We calculate the minimum optical phonon frequency of 10 crystals of three elements one by one with PBEsol in the unnamed plane-wave code until one reaches 126 cm⁻¹ within 3 cm⁻¹. The following table shows the bulk modulus of each candidate, taken from earlier calculations.

```
candidate	structure	bulk modulus (GPa)
Ca2MgSe3	Cc	37
Ge2SnN4	Cc	137
Ti5AlSb2	I4/mcm	127
HfCuN2	I4_1/amd	192
Ta2Al5Rh	P4/mmm	152
BePbN2	I-42d	144
Bi2SeO6	Ccce	114
Al5As4P	Imm2	75
InPd6Sn	Fm-3m	176
Ti2TaW5	I4/mmm	249
```

Earlier results for crystals of three elements show that those with a higher bulk modulus mostly have a higher minimum optical phonon frequency. This guides the choice of candidates.

Our first calculation, for Ge2SnN4, gives a minimum optical phonon frequency of 93 cm⁻¹. Since the result is too low, the next candidate has a higher bulk modulus. We choose HfCuN2 (192 GPa) and obtain 86 cm⁻¹. The rule of thumb fails for HfCuN2, whose result moves away from the target. Other factors besides the bulk modulus play a part. We continue with Ti2TaW5, whose bulk modulus is higher at 249 GPa, because the last result is too low. This yields 125 cm⁻¹. The result matches the target within the tolerance, which identifies this crystal as the one sought.